Using LDA in CP2K 2026.2, we look through 11 crystals of space group P4/nmm one by one for a Fermi velocity of 2.740 ×10⁵ m/s, within 0.100 ×10⁵ m/s. For every candidate, the mean atomic mass is known in advance and is listed below.

| candidate | mean atomic mass (u) |
|---|---|
| ZrS | 62 |
| TiAl | 37 |
| InAs | 95 |
| TiNi | 53 |
| InP | 73 |
| CoS | 45 |
| FeS | 44 |
| FeTe | 92 |
| ZrCu | 77 |
| ZrAg | 100 |
| TiGa | 59 |

In earlier work on crystals of space group P4/nmm, the Fermi velocity has generally been higher where the mean atomic mass is higher, so we pick candidates with that in mind.

The search begins with CoS, giving 2.608 ×10⁵ m/s. The value falls short of the target, which points to a higher mean atomic mass. The next candidate is TiNi, with 53 u, giving 2.209 ×10⁵ m/s. For TiNi, the result moves away from the target, which the rule of thumb did not lead us to expect. Other factors besides the mean atomic mass must play a part, so the search goes on. Since the value is too low, a crystal with a higher mean atomic mass comes next. That is ZrS, at 62 u, and it yields 5.748 ×10⁵ m/s. The last two results, taken on a straight line, reach the target at a mean atomic mass of approximately 54 u. The candidate closest to this value is TiGa (59 u), for which the result is 2.760 ×10⁵ m/s. That matches the target of 2.740 ×10⁵ m/s, and the search stops after four runs.